### Picking one of the crystals of four elements by its minimum direct gap

The question was which of 9 crystals of four elements had a minimum direct gap of 0.48 eV, within 0.08 eV. We calculated the minimum direct gap one candidate at a time, with r2SCAN+rVV10 in VASP.

The mean nearest-neighbour distance of every candidate was already known from earlier calculations. Here they are.

| candidate | mean nearest-neighbour distance (Å) |
|---|---|
| MgCdHgTe3 (P3m1) | 2.81 |
| ScSbTe2S (R3m) | 2.83 |
| Y2AlBN4 (Cm) | 1.77 |
| GeSnSe2S2 (P2/m) | 2.51 |
| ZnCdSeS (Pmm2) | 2.43 |
| LaAlPbO4 (I4mm) | 2.09 |
| LiYRhSb (F-43m) | 2.86 |
| W4TeSe5S2 (P3m1) | 2.52 |
| ScGaTeSe2 (R3m) | 2.68 |

Earlier results for crystals of four elements showed a pattern. Those with a larger mean nearest-neighbour distance mostly had a smaller minimum direct gap. This guided the choice. We started with ScGaTeSe2. It gave 1.52 eV. This was too high. We picked ScSbTe2S, with a larger mean nearest-neighbour distance of 2.83 Å. The result was 0.51 eV. That result lay within the tolerance. This was the crystal looked for, found after two runs.